The question here is at which thickness of a hydrogen-capped film with (11-20) faces the electron affinity of Si3Ge (R3m) reaches 3.0 eV, within 0.1 eV. Calculations with HSE06@PBE in GPAW 26.7.0 are used to answer it. The geometries used here come from an earlier relaxation with PBEsol. Calculations are available only at the following settings: 5.8, 7.8, 9.7 and 11.6 Å.

Starting at 11.6 Å, the result is 3.4 eV. Starting at the limit of the range, the first run gave too high a value. The remaining settings all lie on one side of it. Of these, 9.7 Å comes next. Its run gives 3.3 eV.

That moved in the right direction without reaching the target. A run further on, at 5.8 Å, gives 3.0 eV. That is close enough to the target of 3.0 eV, and the search stops.